The question is which of 10 sheets that contain zirconium has an effective hole mass of 0.23 mₑ, within 0.01 mₑ. The effective hole mass is calculated with r2SCAN+D3(BJ) in VASP 6.6.1, one candidate at a time.

For reference, the table gives the minimum direct gap of all candidates. The numbers are from earlier calculations.

\begin{tabular}{lrr}
\hline
candidate & form & minimum direct gap (eV) \\
\hline
ZrHfSe2S2 & 2 layers & 0.99 \\
ZrNCl & single layer & 2.47 \\
ZrS2 & 2 layers & 2.00 \\
ZrSn2S6 & single layer & 1.78 \\
ZrHf2Se6 & 2 layers & 0.92 \\
ZrBrN & single layer & 2.25 \\
ZrSeS & 5 layers & 1.38 \\
Zr2HfSnS8 & single layer & 1.64 \\
ZrHfS4 & single layer & 1.54 \\
ZrHf2TiS8 & single layer & 0.99 \\
\hline
\end{tabular}

Among sheets that contain zirconium, a larger minimum direct gap usually goes with a larger effective hole mass. The search uses this to pick the next candidate.

Candidate one is Zr2HfSnS8. Its calculated effective hole mass is 0.41 mₑ.

This is too high. So a crystal with a smaller minimum direct gap is next: ZrHfS4, with 1.54 eV. It gives 0.27 mₑ.

A straight line through the last two results puts the target at a minimum direct gap of about 1.51 eV. Of the crystals left, ZrSeS comes nearest, with 1.38 eV. It gives 0.25 mₑ.

The result is above the target. The next candidate should have a smaller minimum direct gap. That is ZrHfSe2S2, at 0.99 eV, which gives 0.23 mₑ.

The search is complete after four runs. This crystal meets the target.